This search goes through 11 elemental crystals for a Young's modulus of 115.7 GPa, within 5.0 GPa. r2SCAN+D4 calculations in VASP treat one candidate at a time. Earlier calculations give the mean nearest-neighbour distance of each candidate:

| candidate | structure | mean nearest-neighbour distance (Å) |
|---|---|---|
| Mg | fcc | 3.1696 |
| Sb | bcc | 3.2473 |
| Sb | Pm-3m | 3.0717 |
| K | fcc | 4.7492 |
| Si | Pm-3m | 2.5157 |
| As | Pm-3m | 2.6929 |
| Ba | bcc | 4.3800 |
| Bi | Pm-3m | 3.2410 |
| Ca | fcc | 3.9265 |
| K | bcc | 4.6031 |
| Al | fcc | 2.8094 |

For elemental crystals, earlier results link a larger mean nearest-neighbour distance to a lower Young's modulus in most cases, which helps pick the next candidate.

1. Mg comes first. Its Young's modulus is 42.7 GPa.
2. Below the target. As has a smaller mean nearest-neighbour distance, 2.6929 Å, and gives 117.5 GPa.

This is the crystal that was looked for, so the search ends.